The pressure is sought at which MgSnO2 (P4mm) has a mean nearest-neighbour distance of 2.0613 Å (tolerance 0.0010 Å). Runs are done with r2SCAN+D3(BJ) in VASP. Runs can only be made at the following settings: 0, 2, 4 and 6 GPa.

A first run at 0 GPa gives a value of 2.0763 Å.

Status: the value is too high. It is known that pressure usually brings the atoms closer together. Setting 4 GPa lies on the side this indicates, and its result is 2.0618 Å.

This is within tolerance of the target, and the search ends.